Using PET-OMAD-S in UPET, I search for the biaxial strain in the (001) plane that gives LaY3N4 (Cmmm) an in-plane stress of -6.2 GPa, with a tolerance of 0.6 GPa. Calculations can be run at -2, -1, +1 and +2 %, but not at values in between or beyond these.

The first run, at +1 %, gives 3.3 GPa. So far the result has been too high. More stretching needs more tensile stress, which is why I chose -1 % for the next run. The result was -3.2 GPa.

A linear estimate from the last two runs puts the target near -1.9 %, so I run at -2 %, the closest setting available. It gives -6.4 GPa. The search is complete after three runs, as the result falls within the tolerance.

The table below lists every run described above, in the order I made them.

<table>
<tr><th>strain (%)</th><th>in-plane stress (GPa)</th></tr>
<tr><td>1</td><td>3.3</td></tr>
<tr><td>-1</td><td>-3.2</td></tr>
<tr><td>-2</td><td>-6.4</td></tr>
</table>